At which strain along [100] under uniaxial stress does the Fermi velocity of TiTaC2 (P4/mmm) come to 6.933 ×10⁵ m/s, within 0.006 ×10⁵ m/s? This question is addressed by PBEsol calculations performed with VASP. No settings other than 0, +0.8, +1.6 and +2.4 % were included in the calculations.

The first calculation, at 0 %, gives 6.998 ×10⁵ m/s. The starting setting lay at the end of the available range and produced a value that was too high. Only settings on one side are thus admissible, and +1.6 %, tested next, gives 6.946 ×10⁵ m/s. The last step moved in the right direction but not far enough, so the next run is at +2.4 %, further along. It gives 6.914 ×10⁵ m/s. The target of 6.933 ×10⁵ m/s lies between the results for the adjacent settings +1.6 % and +2.4 %, yet neither falls within the tolerance. The closer of the two is +1.6 %, at 6.946 ×10⁵ m/s, and linear interpolation places the target at approximately +1.92 %.